The question considered here is which biaxial strain in the (001) plane brings the band gap of Al2GaAs3 (Imm2) to 1.213 eV, to within 0.020 eV. It is answered by calculations in GPAW with PBEsol. Runs were possible at 0, +1, +2 and +3 % only, and the discussion below is confined to these settings.

At 0 %, the initial calculation yields a value of 1.347 eV.

The value obtained at the extreme setting used first is too high. This leaves only the settings on one side to be examined, beginning with +1 %, for which the calculation gives 1.215 eV.

The deviation from the target is within the tolerance. The search is accordingly complete after two runs.